The task is to find, among 8 sheets that contain bromine, a crystal whose minimum direct gap is 2.75 eV. A deviation of 0.07 eV is allowed. The calculations use rev-vdW-DF2 in Quantum ESPRESSO, one crystal after another.

Earlier calculations give the mean nearest-neighbour distance of each candidate. They are listed below.

| candidate | form | mean nearest-neighbour distance (Å) |
|---|---|---|
| PbIBr | single layer | 3.124 |
| Ge2PBr | single layer | 2.497 |
| PbBr2 | parallel, Br over a deeper Br | 3.057 |
| GePbPBr | 2 layers | 2.648 |
| CdBr2 | parallel, Br over Br | 2.800 |
| SnPbBr4 | single layer | 3.020 |
| PbBrF | 2 layers | 2.760 |
| InBr3 | single layer | 2.713 |

Among sheets that contain bromine, a larger mean nearest-neighbour distance mostly goes with a larger minimum direct gap. This is known from earlier results, and it guides our choice.

For PbIBr, the first candidate, we get 2.99 eV.

We are too high. A crystal with a smaller mean nearest-neighbour distance should help. PbBr2 has 3.057 Å and gives 2.71 eV.

This matches the target of 2.75 eV, so this crystal is the answer.